## Finding the biaxial strain in the (110) plane that gives LaZn (CsCl type) the wanted maximum zone-centre phonon frequency without LO shift

For LaZn (CsCl type), I look for the biaxial strain in the (110) plane that brings the maximum zone-centre phonon frequency without LO shift to 130.2 cm⁻¹, with a tolerance of 0.6 cm⁻¹. Each run is a PBEsol calculation in the unnamed plane-wave code. The settings at which I am able to carry out runs are -1.5, -1, -0.5 and 0 %.

The first run, at 0 %, gives 122.0 cm⁻¹.

My first run used a setting at the end of the range, and its value came out too low. Only settings on one side remain, so I try -1 % next, which gives 130.1 cm⁻¹. This is within the tolerance, so the search ends here.